Calculations with GPAW 26.7.0 at the HSE06@PBE level were used to find the number of layers for which the band gap of HfSeS (C2/m) lies within 0.01 eV of 1.46 eV. The structures used here had previously been relaxed with r2SCAN+D3(BJ). I could run the calculations only at the following settings: 1, 2, 3 and 5 layers.

My first calculation was made at 3 layers and gave 1.43 eV. The result lay below the target, and with only one run the direction was unclear. A run at 1 layer gave 1.52 eV. Since the target falls between the values at 1 layer and 3 layers, the next run was at 2 layers, between the two. The result was 1.46 eV. This falls within the tolerance, and the search was complete.